Problem: at which biaxial strain in the (0001) plane does the volume per atom of VOF (R-3) reach 10.01 Å³, within 0.02 Å³? We answer this with LDA calculations in GPAW 26.7.0. Calculations are available only at the following settings: -1.6, -0.8, 0, +0.8 and +1.6 %.

We begin at 0 % and obtain 10.13 Å³. The value so far is too high. Because stretching a crystal usually gives it more volume, the next setting should lie on the side this indicates, so we try −0.8 %. It gives 10.00 Å³. This is within the tolerance, so the search ends. Between the runs, an interpolation puts exactly 10.01 Å³ at roughly −0.738 %.